**Screening crystals that contain niobium for a target maximum zone-centre phonon frequency without LO shift**

This search covers 10 crystals that contain niobium. The target maximum zone-centre phonon frequency without LO shift is 229.16 cm⁻¹, within 20.00 cm⁻¹. Candidates are calculated one after the other with PET-OMAD-S in UPET.

Known values of mean nearest-neighbour distance from earlier calculations are given in the table for each candidate.

```
candidate	mean nearest-neighbour distance (Å)
Nb3V2CN4 (Immm)	2.105
LiNbS2 (P6_3/mmc)	2.490
Ta2Nb2VN5 (Imm2)	2.123
TaNbMo2 (Heusler)	2.767
HfNbWC3 (P3m1)	2.214
Zr3Hf2NbN6 (P3m1)	2.234
TiNb2Al (P4/mmm)	2.797
HfNb3 (P-6m2)	2.962
TaNbAl6 (C2/m)	2.703
Ti2TaNbSi8 (Amm2)	2.498
```

Earlier data on crystals that contain niobium: mean nearest-neighbour distance and maximum zone-centre phonon frequency without LO shift mostly move in opposite directions. So a larger mean nearest-neighbour distance points to a lower maximum zone-centre phonon frequency without LO shift. This guides the selection.

First candidate: TiNb2Al. Its maximum zone-centre phonon frequency without LO shift comes out at 294.67 cm⁻¹. The result is too high. Next is a crystal with a larger mean nearest-neighbour distance: HfNb3, with 2.962 Å. It gives 216.38 cm⁻¹. This is the crystal we were looking for. No further candidate is needed.